# Searching crystals that contain oxygen for a target bulk modulus

To find which of 12 crystals that contain oxygen reaches a bulk modulus of 148 GPa within 7 GPa, the candidates are calculated in turn with SevenNet-0 in SevenNet.

Previous calculations have determined the volume per atom of each candidate. These values are collected in the table below.

<table>
<tr><th>candidate</th><th>volume per atom (Å³)</th></tr>
<tr><td>YV2InO8 (I-4)</td><td>11.9</td></tr>
<tr><td>La2YAlO6 (P2_1)</td><td>15.2</td></tr>
<tr><td>HfTiCO (R3m)</td><td>11.2</td></tr>
<tr><td>LuSc2AlO6 (P-6m2)</td><td>12.1</td></tr>
<tr><td>Ti3TaO8 (C222)</td><td>12.2</td></tr>
<tr><td>BaGeO3 (cubic perovskite)</td><td>12.6</td></tr>
<tr><td>CoRuBi2O6 (P4/mmm)</td><td>12.2</td></tr>
<tr><td>HfTa2NbO8 (Pmmm)</td><td>12.3</td></tr>
<tr><td>Ag2HgSiTeSe2O (Cm)</td><td>25.8</td></tr>
<tr><td>SnO2 (P4_2/mnm)</td><td>12.6</td></tr>
<tr><td>SiO2 (P4_2/mnm)</td><td>8.0</td></tr>
<tr><td>Cs2CuAuO2 (C2/m)</td><td>29.2</td></tr>
</table>

Among crystals that contain oxygen, a larger volume per atom has mostly gone with a lower bulk modulus in earlier results. This trend guides the choice of candidates.

The first crystal to be calculated is Cs2CuAuO2, and the result is 16 GPa.

Because the value is too low, the search turns to La2YAlO6, which has a smaller volume per atom (15.2 Å³). The calculation gives 104 GPa.

By a straight line through the two latest results, the target lies near a volume per atom of 8.2 Å³. So next is SiO2, at 8.0 Å³: 310 GPa.

The result is above the target. The search therefore moves to a crystal with a larger volume per atom, BaGeO3 (12.6 Å³), which gives 145 GPa.

That meets the target of 148 GPa within the tolerance, and the search stops after four runs.